Finding the biaxial strain in the (0001) plane that gives Ga4Se3S (P3m1) a chosen mean nearest-neighbour distance

The question is at which biaxial strain in the (0001) plane the mean nearest-neighbour distance of Ga4Se3S (P3m1) reaches 2.4122 Å, within 0.0010 Å. Calculations with SevenNet-l3i5+D3(BJ) in SevenNet answer it. The calculations cover only the settings -3.6, -2.4, -1.2 and 0 %.

At 0 %, the first run gives 2.4378 Å. The next run uses −2.4 % and gives 2.4199 Å. This choice follows from the last result, which was too high, and from the fact that stretching a crystal usually moves its atoms apart.

A linear estimate from the last two runs puts the target near −3.4 %. The closest available setting is −3.6 %, which gives 2.4118 Å. This lies close enough to the target of 2.4122 Å. The search stops after three runs.